Finding the pressure that gives SrAs2O6 (P-31m) a chosen volume per atom

For SrAs2O6 (P-31m), we search for the pressure that gives a volume per atom of 11.553 Å³ within 0.030 Å³. The calculations use LDA in VASP. The available settings are 0, 2, 4 and 8 GPa, and no others.

Our first run uses 2 GPa and returns 12.030 Å³.
The value so far is too high. Since pressure lowers the volume per atom, the next run moves to 4 GPa, which gives 11.854 Å³.
A straight line through the two latest results crosses the target near 7.4 GPa. We therefore calculate at 8 GPa, the nearest setting, and get 11.540 Å³.
This lies within the tolerance of the target, so the search ends.

The following table gathers all runs from this section in the order of their execution.

```
pressure (GPa)  volume per atom (Å³)
2                             12.030
4                             11.854
8                             11.540
```